The question is which of 10 crystals that contain silicon has a minimum direct gap of 5.50 eV, within 0.10 eV. I calculated the minimum direct gap with optB88-vdW in SIESTA, one candidate at a time. Earlier calculations give the following mean nearest-neighbour distance for the candidates:

| candidate | mean nearest-neighbour distance (Å) |
|---|---|
| Sr2SiGeN4 (I-4) | 2.009 |
| SiO2 (Pccn) | 1.629 |
| Mg2SiGeN4 (I-4) | 1.875 |
| SiGeO4 (P-3m1) | 1.673 |
| SiS2 (Ibam) | 2.179 |
| TiSiO4 (Cmmm) | 1.844 |
| Si3Sn (P-4m2) | 2.476 |
| Cd4SiSnO8 (P2/m) | 2.070 |
| OsSi (P2_13) | 2.391 |
| SiSnC2 (R3m) | 1.979 |

Looking at earlier results for crystals that contain silicon, those with a larger mean nearest-neighbour distance tend to have a smaller minimum direct gap. I used that to pick candidates. First up: SiGeO4, with a minimum direct gap of 3.05 eV. That's below the target. Next is SiO2, whose mean nearest-neighbour distance is smaller at 1.629 Å, and it gives 5.47 eV. This crystal fits 5.50 eV, which means the search is over after two runs.